The question is which of 13 crystals of three elements has an elastic constant C12 of 38 GPa, within 2 GPa. It is answered by calculating the elastic constant C12 of the candidates one by one, with r2SCAN in GPAW 26.7.0.

Before the search is started, the known values of mean nearest-neighbour distance for the candidates are listed, taken from earlier calculations.

\begin{tabular}{lr}
\hline
candidate & mean nearest-neighbour distance (Å) \\
\hline
Ga2SbP (P-4m2) & 2.47 \\
CdSnAs2 (I-42d) & 2.63 \\
Zn2CdTe3 (P3m1) & 2.67 \\
MgZn2S3 (P3m1) & 2.35 \\
Hg4TeSe3 (P-43m) & 2.71 \\
NaAu3Se2 (P-3m1) & 2.66 \\
Ca3AsCl3 (Pm-3m) & 2.88 \\
BaLi2Se2 (I4/mmm) & 2.76 \\
ZnCd2Se3 (I-4m2) & 2.56 \\
LaTlS2 (R-3m) & 3.00 \\
BaCd2P2 (P-3m1) & 2.79 \\
NaAlTe2 (I-42d) & 2.75 \\
Al4SbAs3 (P-43m) & 2.50 \\
\hline
\end{tabular}

For crystals of three elements, the mean nearest-neighbour distance and the elastic constant C12 have mostly moved in opposite directions in earlier results: a larger mean nearest-neighbour distance went with a lower elastic constant C12. The next candidate is chosen on this basis.

To begin with, the elastic constant C12 of BaLi2Se2 is calculated. It is 9 GPa. The value is too low. The next candidate is therefore Ga2SbP, whose mean nearest-neighbour distance of 2.47 Å is smaller, and 23 GPa is found for it. This result is too low, so a crystal with a smaller mean nearest-neighbour distance is chosen next: MgZn2S3, whose mean nearest-neighbour distance is 2.35 Å. It gives 51 GPa. The search ends without a match. From the results obtained so far and the rule used to guide the search, the wanted crystal is expected to have a mean nearest-neighbour distance between 2.35 Å and 2.47 Å, but none of the untried candidates falls in that range. The closest result, 51 GPa, was obtained for MgZn2S3.